Task: pick out, from 9 crystals of space group C2/m, one with a volume per atom of 28.24 Å³ (within 0.50 Å³). The volume per atom comes from PBE+D4 runs in CP2K 2026.2, one crystal per run. We start from the mean atomic mass, which is known for all candidates:

| candidate | mean atomic mass (u) |
|---|---|
| K4LiAlF8 | 24.4 |
| AlAg | 67.4 |
| K4LiGaF8 | 27.5 |
| AgPH2O2 | 28.8 |
| LiAg4Cl5 | 61.6 |
| As2Te3 | 106.5 |
| As2S3 | 49.2 |
| Sb2Se3 | 96.1 |
| AgBiCl4 | 76.4 |

Earlier work on crystals of space group C2/m helps here. In those crystals, the volume per atom mostly rises as the mean atomic mass rises. So we pick candidates accordingly.

First up is As2S3, with a result of 20.34 Å³.

Too low. The next candidate should have a higher mean atomic mass. We take Sb2Se3 (96.1 u), which gives 26.49 Å³.

A higher mean atomic mass should bring the value up. So we try As2Te3, at 106.5 u. The result is 28.11 Å³.

This is the crystal we were looking for.